Here we search among crystals. There are 9 crystals of space group P-42m that contain nitrogen to choose from. We want a formation energy of -1.2021 eV/atom (within 0.0300 eV/atom). Each calculation uses MACE with MACE-MPA-0 and covers one candidate. Before we start, here is the volume per atom of each candidate, taken from earlier calculations.

| candidate | volume per atom (Å³) |
|---|---|
| AlGaB2N4 | 8.3 |
| AlGaIn2N4 | 13.3 |
| Sc2Ga5InN8 | 12.9 |
| AlIn6BN8 | 13.5 |
| Al2Ga5InN8 | 11.9 |
| Ga5InAs2N8 | 13.4 |
| ScAl2GaN4 | 11.8 |
| GaIn6BN8 | 13.7 |
| ScIn6BN8 | 14.2 |

We can use a trend seen in crystals of space group P-42m that contain nitrogen. Those with a larger volume per atom mostly have a higher formation energy. The first candidate is AlIn6BN8. Its formation energy comes out at -0.1478 eV/atom. Above the target, so the next candidate should have a smaller volume per atom. ScAl2GaN4, at 11.8 Å³, gives -1.1950 eV/atom. We have found the crystal we were looking for. The search is over.